The target is a band gap of 1.2 eV, within 0.1 eV, among 10 crystals of three elements. Calculations with rVV10 in VASP were done for one candidate at a time. The geometries come from an earlier relaxation with HSE06.

For each candidate, the known mean atomic mass is shown in the table below.

| candidate | structure | mean atomic mass (u) |
|---|---|---|
| AlGa2N3 | P3m1 | 34.7 |
| Ag2SO3 | P2_1/c | 49.3 |
| Mg2CdS3 | Cc | 42.9 |
| Pb2TeSe | Pmmn | 155.2 |
| Ba2Cu2O3 | C2/m | 64.2 |
| MgNiO3 | R-3 | 26.2 |
| MgCd5S6 | Cm | 64.9 |
| Pb2TeSe | Pmmm | 155.2 |
| Bi2SeO6 | Ccce | 65.9 |
| Mg5CdS6 | Cm | 35.5 |

Earlier results for crystals of three elements show that those with a higher mean atomic mass mostly have a smaller band gap, and this was used to guide the choice of candidates.

The calculation for Ba2Cu2O3, the first candidate, gives 1.7 eV. The value is above the target, so the next candidate has a higher mean atomic mass. This is MgCd5S6 (64.9 u), which gives 1.2 eV. The result is within the tolerance of the target, which means this is the crystal being looked for. The search took two runs.